**Finding the biaxial strain in the (001) plane that gives WMo3O12 (Pm) a target volume per atom**

The task is to find the biaxial strain in the (001) plane at which WMo3O12 (Pm) has a volume per atom of 13.040 Å³, within 0.030 Å³. Calculations with rev-vdW-DF2 in VASP provide the answer. You can run the calculation only at 0, +1.5, +3 and +4.5 %.

The search begins at 0 %, which gives 12.748 Å³.

The current value is too low. From physics we know that stretching a crystal usually gives it more volume, so +1.5 % is the sensible next choice. It yields 12.835 Å³.

Drawing a straight line through the last two results puts the target near +5.0 %. The run at +4.5 %, the nearest setting, gives 13.092 Å³.

Between +1.5 % and +4.5 % the value crosses the target, so +3 % comes next. It gives 12.960 Å³.

No setting reaches the target of 13.040 Å³. The neighbouring settings +3 % and +4.5 % give results on either side of it, but neither lies within the tolerance. The closer one is +4.5 %, with 13.092 Å³. A straight line between the two results crosses the target at about +3.9 %.